The target is a minimum direct gap of 5.1 eV, with a tolerance of 0.2 eV. We compute candidates from 8 crystals that contain chlorine one after the other, using PBEsol+D3 in GPAW 26.7.0. Before these calculations, we relax the crystal structures with PBE+D3(BJ).

Each candidate comes with a known mean atomic mass, as listed here:

\begin{tabular}{lrr}
\hline
candidate & structure & mean atomic mass (u) \\
\hline
CuSbPCl & P3m1 & 62.9 \\
Mg2BrCl3 & C2/m & 39.1 \\
NaAuICl & Pmm2 & 95.6 \\
BeCl2 & CdI2 type & 26.6 \\
As4P3Cl3 & Pc & 49.9 \\
InClO & Pmmn & 55.4 \\
CdCl2 & R-3m & 61.1 \\
LiAuICl & Pmm2 & 91.6 \\
\hline
\end{tabular}

Among crystals that contain chlorine, a higher mean atomic mass has mostly gone together with a smaller minimum direct gap in earlier results, and the search makes use of this.

We begin with InClO and find 2.6 eV. This is too low, so we take a crystal with a lower mean atomic mass next: BeCl2, whose mean atomic mass is 26.6 u. It gives 6.2 eV. From a linear estimate through the last two points, the target lies at a mean atomic mass of about 35.4 u. Mg2BrCl3, at 39.1 u, comes closest and returns 5.0 eV. This crystal matches the target of 5.1 eV, and the search stops after three runs.